In this example we search for a value of the biaxial strain in the (0001) plane. At that value, the mean nearest-neighbour distance of Si5Ge6Sn (P3m1) should be 2.4619 Å, give or take 0.0030 Å. We use PET-OMat-S in UPET for every run. Keep in mind that only a few settings are available. They are -3, -1.5, 0, +1.5 and +3 %.

Our starting point is 0 %. There the calculation gives 2.4493 Å. The current value is too low. Here the physics helps, since stretching a crystal usually moves its atoms apart. The next setting is therefore +3 %. It gives 2.4636 Å. This value lies within the tolerance. The search ends after two runs. For a finer answer, interpolate between the runs. This gives about +2.64 % for exactly 2.4619 Å.